# Status of the search among crystals that contain indium for a wanted elastic constant C12

My aim is a crystal among 11 crystals that contain indium with an elastic constant C12 of 137 GPa, give or take 5 GPa. I run SevenNet-l3i5+D3(BJ) calculations in SevenNet for one candidate after another. The table below gives the formation energy of each candidate, as known from earlier calculations.

```
candidate           formation energy (eV/atom)
GaInSeS (P-6m2)                         -0.585
InAs (zinc blende)                      -0.170
Sc2AlInO6 (P-6m2)                       -2.879
GaInS2 (R3m)                            -0.631
Ga3In2As4N (R3m)                        -0.153
Ga2InCuO4 (P-6m2)                       -1.393
ScInO3 (R3m)                            -2.550
AlInO3 (R3c)                            -2.327
Ga3InTe4 (P3m1)                         -0.291
GaInSe2 (P6_3mc)                        -0.494
GaIn4BN6 (P3)                           -0.136
```

Among crystals that contain indium, earlier results show that a higher formation energy mostly goes with a lower elastic constant C12. I let this guide which candidate to try.

1. Starting with Ga3InTe4, I get 29 GPa for the elastic constant C12.
2. The value is below the target. I therefore chose AlInO3, with its lower formation energy of -2.327 eV/atom, and got 152 GPa.
3. The value is above the target. I therefore chose GaInS2, with its higher formation energy of -0.631 eV/atom, and got 37 GPa.
4. The value is too low. So the next pick is Ga2InCuO4, whose formation energy is lower, at -1.393 eV/atom. It gives 68 GPa.

The search ends here without a match. Going by my results and the rule that guided the search, the wanted crystal should have a formation energy from -2.327 eV/atom to -1.393 eV/atom. None of the untried candidates lies in that interval. The nearest I came was 152 GPa, for AlInO3.